**Search among films that contain aluminium for a specified ionisation energy**

To find which of 14 films that contain aluminium has an ionisation energy of 4.902 eV within 0.080 eV, calculations with rSCAN in VASP were carried out candidate by candidate. Relaxation of the crystal structures had been carried out with PBEsol before these calculations.

The band gap of each candidate, as known from earlier calculations, is listed in the following table.

| candidate | crystal structure | film | band gap (eV) |
|---|---|---|---|
| AlGaSbAs(11-20) | R3m | 8.4 Å | 1.1 |
| AlAgSe2(110) | I-42d | 10.4 Å | 2.1 |
| Al2PN(11-20) | P3m1 | 8.6 Å | 1.5 |
| Al3GaIn2N6(10-10) | – | 9 Å, In at the surface | 1.5 |
| LiAlO2(11-20) | R-3m | 8.4 Å | 4.1 |
| Al2O3(0001) | R-3c | 8.7 Å | 5.6 |
| Al4GaAs5(100) | Imm2 | 8.0 Å | 1.4 |
| Sc2AlIn3N6(010) | – | 10 Å, N at the surface | 0.6 |
| Al2Ga5In3N10(11-20) | – | 8 Å, Al at the surface | 1.4 |
| AlIn2SbAs2(010) | Imm2 | 8.6 Å | 0.9 |
| Sc2Al3GaN6(10-10) | – | 9 Å, Sc at the surface | 2.4 |
| GaAlN2(110) | P4/mmm | 4.1 Å | 1.5 |
| GaAlSb2(11-20) | R3m | 13.0 Å | 0.8 |
| AlGaSbP(11-20) | R3m | 8.2 Å | 1.1 |

In the search, use was made of the tendency, seen in earlier results for films that contain aluminium, of a larger band gap to go mostly with a higher ionisation energy.

For AlGaSbP(11-20), the first candidate, the calculation gave 5.289 eV.

Too high a result led to the choice of a crystal with a smaller band gap, namely Sc2AlIn3N6(010) (0.6 eV), which yielded 4.138 eV.

A straight line through the last two results indicates a band gap near 0.9 eV. Among those left, AlIn2SbAs2(010) (0.9 eV) is nearest and gave 4.948 eV.

The search was accordingly concluded, this crystal being the one that was looked for.